Runs with PBEsol in VASP 6.6.1 determine at which biaxial strain in the (0001) plane the volume per atom of Zn2CdHgS4 (P3m1) comes to 22.7 Å³, within 0.1 Å³. Only the settings -1.2, 0, +1.2 and +2.4 % are accessible to the calculations.

We start at 0 % and obtain 22.1 Å³.

Because stretching a crystal usually gives it more volume, a value that is too low points to the next setting, +2.4 %. It gives 22.7 Å³.

This is within tolerance of the target, 22.7 Å³, and the search ends after two runs.